At which strain along [111] under uniaxial stress does the volume per atom of PbS (rock salt) reach 27.102 Å³, within 0.020 Å³? I answer this question with PBE calculations in GPAW. The settings at which I am able to carry out runs are 0, +1.2, +2.4 and +3.6 %.

The first run, at 0 %, gives 26.997 Å³. My result is too low at this point. Since stretching a crystal usually gives it more volume, the next setting should be +2.4 %. It gives 27.217 Å³. The linear estimate from the last two runs puts the target at about +1.1 %. The nearest setting I can use is +1.2 %, and there I get 27.106 Å³. That is close enough to the target of 27.102 Å³, and I stop after three runs.